**Picking out one of the crystals that contain tellurium by its maximum atomic spin moment**

Using GPAW with PBEsol, I went through 12 crystals that contain tellurium one at a time to find one with a maximum atomic spin moment of 1.26 μB, within 0.10 μB.

From earlier calculations, the density of states near the Fermi level of each candidate is already known:

| candidate | structure | DOS within 0.2 eV of the Fermi level (states/eV per atom) |
|---|---|---|
| NbCr2AlTe6 | R3 | 0.5 |
| Mn2ZnTe3 | P-3m1 | 0.5 |
| ZnFeTe2 | R3m | 1.3 |
| V2TeO2 | I4_1md | 0.9 |
| CrCdTe2 | R3m | 0.5 |
| MnCoTe2 | Pmma | 0.9 |
| TaCrTe4 | Cmmm | 0.6 |
| VPtTe4 | P-3m1 | 0.6 |
| CeTe | zinc blende | 5.4 |
| Mn3ZnTe4 | P-43m | 0.4 |
| VCr2Te4 | C2/m | 0.6 |
| VTe2 | CdI2 type | 0.7 |

Guide for the choice: in earlier results for crystals that contain tellurium, those with a higher density of states near the Fermi level mostly have a smaller maximum atomic spin moment. Candidate 1 is VPtTe4, with a maximum atomic spin moment of 1.61 μB. Too high. Going to a higher density of states near the Fermi level, I picked V2TeO2 (0.9 states/eV per atom), which gives 1.31 μB. So this crystal is the one, and no further candidates need checking.